Which of 14 crystals of space group Pmm2 that contain sulfur has a density of 4.346 g/cm³, within 0.090 g/cm³? This was determined by calculating the density of one candidate at a time in UPET 0.3.1 with PET-MAD-S 1.6+D3(BJ). Values of mean atomic mass are known in advance for all candidates and are shown below.

| candidate | mean atomic mass (u) |
|---|---|
| Mo2SeS3 | 61 |
| Cd2Hg2SeS3 | 100 |
| Be2Cd2SeS3 | 52 |
| W3MoS8 | 75 |
| Zn2Cd2TeS3 | 72 |
| Be3HgSe2S2 | 56 |
| MgZn2CdTeS3 | 61 |
| WMo3Se2S6 | 68 |
| Cd3HgSe2S2 | 95 |
| Mg2Cd2SeS3 | 56 |
| Zn2Cd2SeS3 | 66 |
| Mg3HgSe2S2 | 62 |
| TaReMo2S8 | 68 |
| MgCd3Te2SeS | 91 |

Earlier results for crystals of space group Pmm2 that contain sulfur indicate that those with a higher mean atomic mass mostly have a higher density, and the choice was guided by this.

A first calculation for Mo2SeS3 yields 5.505 g/cm³.

To bring the result down, Be2Cd2SeS3 was tried, having a lower mean atomic mass of 52 u. It gives 4.398 g/cm³.

This crystal meets the tolerance and is the one that was looked for.